Calculations with PBE in SIESTA 5.4.2 were used to find, among 10 films with (100) faces, one whose work function is 4.11 eV, within 0.05 eV. One candidate was calculated at a time.

For each candidate the mean nearest-neighbour distance was known beforehand from earlier calculations, as shown in the following table.

```
candidate,crystal structure,film,mean nearest-neighbour distance (Å)
Pd3Pt3Te2S4(100),–,"9 Å, Te at the surface",2.38
W3Mo2(100),C2/m,13.0 Å,2.65
Al3Sn(100),I4/mmm,10.6 Å,2.97
AlNi2As(100),Pmn2_1,5.3 Å,2.37
NiGe(100),Pnma,10.7 Å,2.39
Li10Mg2Cd5Ag3(100),–,"11 Å, Mg at the surface",2.75
ZrCo2Si2(100),I4/mmm,5.6 Å,2.35
BaZn2Al2(100),–,"9 Å, Zn at the surface",2.80
TaWMo(100),Fmm2,7.9 Å,2.63
Al4CuRh(100),I422,6.0 Å,2.49
```

For films with (100) faces, a larger mean nearest-neighbour distance has been found in earlier results to go mostly with a smaller work function. The choice was guided by this.

1. First, Al3Sn(100) was calculated, with a result of 3.95 eV.
2. To bring the result up, BaZn2Al2(100) was taken next, as its mean nearest-neighbour distance of 2.80 Å is smaller. It gave 2.00 eV.
3. For BaZn2Al2(100), the result went the wrong way, which shows that the mean nearest-neighbour distance does not decide everything. The search was continued from there. To bring the result up, AlNi2As(100) was taken next, as its mean nearest-neighbour distance of 2.37 Å is smaller. It gave 4.47 eV.
4. A straight line through the last two results puts the target at a mean nearest-neighbour distance of about 2.43 Å. Of the candidates left, NiGe(100) comes nearest (2.39 Å), and it gave 4.43 eV.
5. To bring the result down, Al4CuRh(100) was taken next, as its mean nearest-neighbour distance of 2.49 Å is larger. It gave 4.10 eV.

The tolerance is met, so this is the crystal that was being looked for.